A defect formation energy of 3.49 eV, within 0.07 eV, is wanted from one of 11 zinc vacancies in crystals that contain sulfur. Calculations with PBEsol in GPAW test the candidates one after another.

The table below shows the outward shift of the neighbours of each candidate, as found in earlier calculations.

```
candidate  crystal structure                                                                 defect  mean outward shift of neighbours (Å)
Zn2HgSeS2               P3m1                             Zn vacancy (site 1 of 4), cell of 35 atoms                                 -0.15
Zn2SeS                    Cm                             Zn vacancy (site 2 of 6), cell of 23 atoms                                 -0.17
MgZn2BeS4                R3m                             Zn vacancy (site 1 of 2), cell of 31 atoms                                 -0.09
Zn5CdS6                 P3m1                             Zn vacancy (site 2 of 5), cell of 35 atoms                                 -0.09
ZnCu2PbS4                I-4                                           Zn vacancy, cell of 31 atoms                                 -0.06
Zn6SeS5                 P3m1                             Zn vacancy (site 1 of 6), cell of 35 atoms                                 -0.07
Zn3SeS2                 P3m1                             Zn vacancy (site 2 of 6), cell of 35 atoms                                 -0.05
CdZnS2                  P3m1                             Zn vacancy (site 1 of 3), cell of 35 atoms                                 -0.01
MgZnS2                 P-4m2  Zn vacancy, +1.5% biaxial strain in the (001) plane, cell of 31 atoms                                  0.06
Zn6TeSeS4               P3m1                             Zn vacancy (site 3 of 6), cell of 35 atoms                                 -0.17
ZnS                    I-4m2    Zn vacancy, −1% biaxial strain in the (001) plane, cell of 31 atoms                                 -0.10
```

For zinc vacancies in crystals that contain sulfur, earlier results show that a larger outward shift of the neighbours mostly goes with a higher defect formation energy. This guides the choice.

The first calculation, for the Zn vacancy in MgZnS2, gives a defect formation energy of 4.66 eV. The value is too high. Next comes the Zn vacancy in ZnCu2PbS4, whose outward shift of the neighbours is smaller, at -0.06 Å. It gives 2.35 eV. A linear estimate from the last two points gives an outward shift of the neighbours of about 0.00 Å. Of those left, the Zn vacancy in CdZnS2 comes nearest, with -0.01 Å. It gives 4.09 eV. A straight line through the last two results puts the target at an outward shift of the neighbours of about -0.03 Å. The closest remaining candidate is the Zn vacancy in Zn3SeS2, at -0.05 Å. It gives 3.62 eV. The search stopped after four runs without a match. The guiding rule and the results place the wanted outward shift of the neighbours between -0.06 Å and -0.05 Å. No untried crystal lies in this interval. The closest value, 3.62 eV, belonged to the Zn vacancy in Zn3SeS2.